**A screen of crystals of three elements by band gap**

To find a crystal with a band gap of 2.40 eV, within 0.10 eV, candidates from a set of 10 crystals of three elements are calculated one by one. The calculations use r2SCAN in the unnamed plane-wave code. Earlier calculations give the mean nearest-neighbour distance for every candidate, as shown in the following table.

```json
[
  {"candidate": "KCdF3", "structure": "cubic perovskite", "mean nearest-neighbour distance (Å)": 2.374},
  {"candidate": "CaMg4Sc", "structure": "F-43m", "mean nearest-neighbour distance (Å)": 3.164},
  {"candidate": "NiTeSe", "structure": "P3m1", "mean nearest-neighbour distance (Å)": 2.472},
  {"candidate": "Hf2N2O", "structure": "I4/mmm", "mean nearest-neighbour distance (Å)": 2.021},
  {"candidate": "ThGaRh", "structure": "P-62m", "mean nearest-neighbour distance (Å)": 2.794},
  {"candidate": "GaAgO2", "structure": "P6_3/mmc", "mean nearest-neighbour distance (Å)": 2.020},
  {"candidate": "MgRh2O4", "structure": "spinel", "mean nearest-neighbour distance (Å)": 2.015},
  {"candidate": "TiVSi4", "structure": "Amm2", "mean nearest-neighbour distance (Å)": 2.468},
  {"candidate": "InAuSe2", "structure": "R-3m", "mean nearest-neighbour distance (Å)": 2.805},
  {"candidate": "ZrGeO4", "structure": "P2_1/c", "mean nearest-neighbour distance (Å)": 1.919}
]
```

Within crystals of three elements, previous results show an opposite trend between the two properties: as the mean nearest-neighbour distance increases, the band gap mostly decreases. The next candidate is chosen with this in mind. The first candidate is NiTeSe, and its band gap comes out as 0.00 eV. To bring the result up, the search picks a crystal with a smaller mean nearest-neighbour distance: ZrGeO4 (1.919 Å). It gives 3.20 eV. Drawing a straight line through the last two points gives a mean nearest-neighbour distance of roughly 2.057 Å for the target, and the nearest remaining candidate, Hf2N2O (2.021 Å), yields 2.34 eV. With this result the search is complete. It took three runs in total.